The task is to identify, from 9 crystals of space group P-6m2, a crystal whose elastic constant C44 equals 55 GPa within 1 GPa. I proceed candidate by candidate, calculating the elastic constant C44 with EAM in LAMMPS. The table below gives the volume per atom for each candidate, as obtained in earlier calculations.

\begin{tabular}{lr}
\hline
candidate & volume per atom (Å³) \\
\hline
FePt9 & 14.682 \\
TiCo4W & 12.934 \\
FePd9 & 14.534 \\
Co6NiAg & 11.976 \\
FeNi9 & 11.047 \\
CoAg3 & 15.670 \\
Co5Pd & 11.879 \\
CoCu3 & 11.753 \\
TiTaCu2 & 14.660 \\
\hline
\end{tabular}

Earlier results for crystals of space group P-6m2 show that those with a larger volume per atom mostly have a lower elastic constant C44. I use this to guide the choice of the next candidate.

The search starts with CoAg3. Its elastic constant C44 is 34 GPa. As the value is too low, I went on to Co5Pd, whose volume per atom of 11.879 Å³ is smaller. The calculation gives 55 GPa. The search is over: this is the crystal that meets the target of 55 GPa.